### Finding a target effective electron mass among crystals that contain antimony

Among 10 crystals that contain antimony, we want one whose effective electron mass is 0.19 mₑ, within 0.02 mₑ. The effective electron mass comes from r2SCAN calculations in VASP 6.6.1, one crystal at a time. The structures used here come from an earlier relaxation with PBEsol, which is another method.

Earlier calculations provide one more number per candidate, the band gap. See the table.

```
candidate          band gap (eV)
Al2Ga4SbAs5 (Cm)           0.598
CsSbP2O8 (P-3)             3.750
Ga3SbAsP (Imm2)            0.691
Cs3BiSbBr9 (P3m1)          2.428
Al5Sb2As2P (Cm)            1.274
AlIn4Sb5 (R3m)             0.410
In3SbP2 (Imm2)             0.386
Al3Ga4InSb8 (P1)           0.495
Al6Sb5As (Pm)              1.081
TaSbO5 (Amm2)              1.801
```

This rule holds for crystals that contain antimony in earlier results: if the band gap is larger, the effective electron mass is mostly larger too. It guides the search. The first candidate is AlIn4Sb5. The calculation gives 0.03 mₑ. The result is too low, so we go to a larger band gap. The next candidate is Al6Sb5As (band gap 1.081 eV). We get 0.19 mₑ. This matches the target of 0.19 mₑ. The search ends here.